# Search among sheets that contain selenium for a wanted in-plane Young's modulus

Of 14 sheets that contain selenium, which reaches an in-plane Young's modulus of 55 N/m (tolerance 2 N/m)? Each candidate is calculated in turn with PET-MAD-S 1.6 in UPET. Earlier calculations give the following mean nearest-neighbour distance for the candidates.

\begin{tabular}{lr}
\hline
candidate & mean nearest-neighbour distance (Å) \\
\hline
AlGa2In3Se3S3 & 2.49 \\
In2TeSe & 2.72 \\
WMoSe4 & 2.53 \\
In2SeS & 2.59 \\
Re2SeS3 & 2.40 \\
NaGaSeS & 2.61 \\
Ga2In2Te3Se & 2.66 \\
TiSeS & 2.46 \\
Bi2Te2Se & 3.06 \\
Al2SeS & 2.39 \\
NbSe2 & 2.61 \\
TiSe2 & 2.55 \\
Ga2SeS & 2.40 \\
Ga6Te2Se3S & 2.45 \\
\hline
\end{tabular}

Earlier results for sheets that contain selenium show that a larger mean nearest-neighbour distance mostly goes with a lower in-plane Young's modulus. This guides the choice of the next candidate.

Starting with Al2SeS, the in-plane Young's modulus comes out as 80 N/m. Since the value is above the target, TiSe2 follows, with its larger mean nearest-neighbour distance of 2.55 Å. It gives 64 N/m. A straight line through the last two results puts the target at a mean nearest-neighbour distance of about 2.64 Å. Nearest among those left: Ga2In2Te3Se (2.66 Å), giving 51 N/m. A smaller mean nearest-neighbour distance should raise the result. Candidate NbSe2 (2.61 Å) gives 54 N/m. The target was 55 N/m, and this crystal meets it. Search stopped after four runs.